Among 15 crystals that contain platinum, one with a density of states near the Fermi level of 0.37 states/eV per atom, within 0.05 states/eV per atom, is sought. The density of states near the Fermi level is calculated for one candidate at a time at the PBE level with Quantum ESPRESSO 7.5.

The following table lists the candidates together with their volume per atom, taken from earlier calculations.

| candidate | structure | volume per atom (Å³) |
|---|---|---|
| LiCuPt | Imma | 15.242 |
| NbPtIrMo5 | Pmm2 | 15.908 |
| ZrPtSi2 | Pmn2_1 | 15.940 |
| PtIrRu2Si4 | Pm | 14.068 |
| NiAgPt2 | P4/mmm | 14.999 |
| MnCoPdPt | Pmm2 | 14.120 |
| AlFeNiPt | F-43m | 13.307 |
| MnCoNi3Pt3 | P4mm | 13.142 |
| Ni3Pt | C2/c | 12.233 |
| CoPt | CsCl type | 13.645 |
| V3Pt | Pm-3n | 13.891 |
| AuPt | P4/mmm | 16.680 |
| PdPt2IrSi4 | Pm | 15.030 |
| Fe3Ni3Pt | R3m | 12.237 |
| TiPt3Si3Ge | Pm | 15.969 |

For crystals that contain platinum, it is known from earlier results that the density of states near the Fermi level is mostly lower where the volume per atom is larger. This relation is applied when candidates are chosen.

A value of 1.01 states/eV per atom is obtained for AlFeNiPt, the first candidate.

As the result is too high, LiCuPt is calculated next, its volume per atom of 15.242 Å³ being larger. It yields 0.39 states/eV per atom.

This crystal is therefore the one sought, and the search was ended after two runs.